This search looked for the biaxial strain in the (001) plane that gave ErZnPb (half-Heusler) a strain normal to the plane of -1.80 %, within 0.20 %. The strain normal to the plane was calculated with PBEsol, using VASP. Because runs were possible at -3, -1.5, +1.5 and +3 % only, the search was restricted to this set of settings.

At +1.5 %, the first calculation gave -0.93 %.

At this point the value was too high. From physics, a crystal that is stretched in a plane usually gets thinner across it. Following this, +3 % was run next and gave -1.69 %.

As this was close enough to -1.80 %, the search was finished.